At which share of Mo replaced by Ta does the formation energy of ReMo3Te4S4 (Pm) reach -0.5820 eV/atom, within 0.0090 eV/atom? PBE+D3(BJ) calculations in VASP 6.6.1 answer this. The answer is limited to the computed settings, which are 0, 33.3, 66.7 and 100 %.

The search begins at 100 % with a result of -0.6838 eV/atom. Because the first run, at the end of the range, gave too low a value, all remaining candidates lie on one side. The next is 66.7 %, with a result of -0.6480 eV/atom.

A linear estimate through the last two points gives about 5 %, so the next run is at 0 %. It yields -0.5031 eV/atom. A straight line through the last two runs reaches the target at about 36 %. The nearest available setting, 33.3 %, gives -0.5833 eV/atom. This is within the tolerance of the target, and the search ends after four runs.

The runs described above appear in the following table in order of execution.

```
share replaced (%)	formation energy (eV/atom)
100	-0.6838
66.7	-0.6480
0	-0.5031
33.3	-0.5833
```